At which biaxial strain in the (0001) plane does the mean nearest-neighbour distance of WN (P6_3/mmc) come to 2.158 Å, within 0.001 Å? Calculations with PBEsol in the unnamed plane-wave code answer this. Runs are available only at the following settings: -4.5, -3, -1.5 and 0 %.

The search starts at -1.5 %, which gives 2.148 Å. Going to 0 % is the natural next step, because the value is too low and stretching a crystal usually moves its atoms apart. The run at 0 % gives 2.158 Å. This result is close enough to the target of 2.158 Å, and the search stops after two runs.